At which pressure does the density of TaNb3N4 (R-3m) come to 9.73 g/cm³, within 0.01 g/cm³? This is answered with calculations in MACE, using MACE-MPA-0. Calculations are available only at 0, 1.5, 3 and 4.5 GPa.

We begin with a run at 3 GPa. This gives 9.78 g/cm³. The last value was too high. It is known that pressure raises the density. We therefore try 0 GPa. With this setting the result is 9.69 g/cm³. The last two runs define a straight line. That line meets the target at about 1.3 GPa. The next run is at the nearest available setting, 1.5 GPa, and gives 9.74 g/cm³. This value is close enough to 9.73 g/cm³. The search ends after three runs.

The table below gives each run in turn. The sequence matches the order of the work.

| pressure (GPa) | density (g/cm³) |
|---|---|
| 3 | 9.78 |
| 0 | 9.69 |
| 1.5 | 9.74 |